Which of 15 crystals that contain ruthenium has a density of states near the Fermi level of 0.227 states/eV per atom, within 0.040 states/eV per atom? We calculate the density of states near the Fermi level one candidate at a time with PBE in Quantum ESPRESSO 7.5.

We start from the mean atomic mass of each candidate, already available and shown below.

| candidate | structure | mean atomic mass (u) |
|---|---|---|
| RuB4 | Pnnm | 28.86 |
| NiCuIrRu | Pmm2 | 103.88 |
| Zr2RuN3 | P-3m1 | 54.26 |
| NbRu | CsCl type | 96.99 |
| Co2NiRu | P4/mmm | 69.41 |
| Al2NiRu | Heusler | 53.43 |
| PtRu2 | P-62m | 132.41 |
| IrRu | P-3m1 | 146.64 |
| Ba2Ru2N3F3 | Fmm2 | 57.58 |
| NiPd2RuGe2 | P-4m2 | 86.31 |
| RhRu3 | R-3m | 101.53 |
| NaLaRu2O6 | Amm2 | 46.00 |
| NiRuSiGe | P2_1/m | 65.12 |
| IrRuO3 | R3c | 68.26 |
| CoPdRuSi6 | I4mm | 48.33 |

Candidates are chosen using a trend seen in earlier results for crystals that contain ruthenium. Those with a higher mean atomic mass mostly show a higher density of states near the Fermi level.

The calculation for Co2NiRu, the first candidate, yields a density of states near the Fermi level of 1.323 states/eV per atom. To bring the value down, the next candidate has a lower mean atomic mass. This is RuB4 at 28.86 u, giving 0.242 states/eV per atom. This crystal falls within the tolerance and is therefore the match. The search took two runs.